A crystal with a chosen density from among crystals that contain nitrogen

Which of 10 crystals that contain nitrogen has a density of 10.9 g/cm³, within 0.3 g/cm³? We calculate the density one candidate at a time with SevenNet-0 in SevenNet. We list the known mean atomic mass for each candidate here.

```json
[
  {"candidate": "YSc4In2N7", "structure": "Cm", "mean atomic mass (u)": 42.60},
  {"candidate": "Zr2Hf2NbN5", "structure": "R3m", "mean atomic mass (u)": 70.24},
  {"candidate": "Hf2NbN3", "structure": "P-3m1", "mean atomic mass (u)": 81.98},
  {"candidate": "ZrN", "structure": "zinc blende", "mean atomic mass (u)": 52.62},
  {"candidate": "YAl3N4", "structure": "P3m1", "mean atomic mass (u)": 28.23},
  {"candidate": "Zr2Hf2NbN5", "structure": "C2/m", "mean atomic mass (u)": 70.24},
  {"candidate": "YAl4N5", "structure": "R-3m", "mean atomic mass (u)": 26.69},
  {"candidate": "Ti2Nb3C2N3", "structure": "Amm2", "mean atomic mass (u)": 44.05},
  {"candidate": "Hf3Mo3C2N4", "structure": "P-3m1", "mean atomic mass (u)": 75.28},
  {"candidate": "YSc2InN4", "structure": "C2/m", "mean atomic mass (u)": 43.71}
]
```

We are guided by a trend from earlier results for crystals that contain nitrogen: a higher mean atomic mass mostly comes with a higher density.

We start with YAl4N5, which gives 4.5 g/cm³. The value is too low, and Zr2Hf2NbN5 (R3m), having a higher mean atomic mass of 70.24 u, is therefore examined. It gives 9.9 g/cm³. The last two results point, on a straight line, to a mean atomic mass of about 78.30 u. The nearest remaining crystal is Hf3Mo3C2N4, with 75.28 u, giving 11.0 g/cm³. With this result the crystal meets the target of 10.9 g/cm³, and we stop after three runs.